**Finding a crystal of chosen band gap among crystals that contain silicon**

Calculations with GLLB-SC in GPAW 26.7.0 are run on one candidate at a time to find which of 11 crystals that contain silicon has a band gap of 7.580 eV, within 0.100 eV. The crystal structures had been relaxed beforehand with HSE06.

Listed below is the mean atomic mass of each candidate, known beforehand.

```
candidate,structure,mean atomic mass (u)
ZnSiAsP,I2_12_12_1,49.84
Ca2SiSnP4,I-4,43.86
Si3N4,P31c,20.04
Ga2SiS,I-42d,49.90
Zn3SiGe2P6,C2,46.28
Mg2SiSnAs4,I-4,61.89
CdSiSb2,I-42d,96.00
CdSiAs2,I-42d,72.58
SiGe,P3m1,50.36
Si3Sn3N8,Imm2,39.46
SiGe,P-6m2,50.36
```

For crystals that contain silicon, earlier data link a higher mean atomic mass to a smaller band gap in most cases, and this steers the selection.

A first calculation, for Si3Sn3N8, gives 3.174 eV. The last result is too low, so a crystal with a lower mean atomic mass comes next: Si3N4, at 20.04 u. It gives 7.636 eV. This crystal is the one sought, and the search ends.